Among 10 crystals that contain aluminium, one with a minimum direct gap of 3.5 eV within 0.1 eV is the goal. We compute the minimum direct gap candidate by candidate with r2SCAN in VASP 6.6.1. All calculations start from structures that PBEsol had already relaxed.

The table below lists the mean atomic mass of each candidate, which is already known.

```
candidate          mean atomic mass (u)
ScAlO3 (C2/m)                     23.99
AlInO3 (R-3c)                     37.96
Al8SbAs7 (Pm)                     53.88
Y3Al2InN6 (P3m1)                  43.30
Al4InAs2P3 (Imm2)                 46.55
RbAlPBr (Cc)                      55.83
Sc2AlGaCd2O8 (Pm)                 38.53
AlBSbAs (R3m)                     58.62
Y2ScAlN4 (C2/m)                   38.22
Al2GaBN4 (Cm)                     23.82
```

Earlier results indicate that, within crystals that contain aluminium, the minimum direct gap is mostly smaller where the mean atomic mass is higher. This trend guides the selection. We begin with ScAlO3 and obtain 5.1 eV. To bring the result down, the next candidate is Sc2AlGaCd2O8, whose mean atomic mass of 38.53 u is higher. It gives 2.5 eV. The result falls short of the target. We turn to a crystal with a lower mean atomic mass, AlInO3 with 37.96 u, and obtain 2.8 eV. This search ends without success. Judging by the guiding rule and the results to date, the wanted crystal should show a mean atomic mass from 23.99 u to 37.96 u. The candidates not yet tried all lie outside that interval. The closest value comes from AlInO3: 2.8 eV.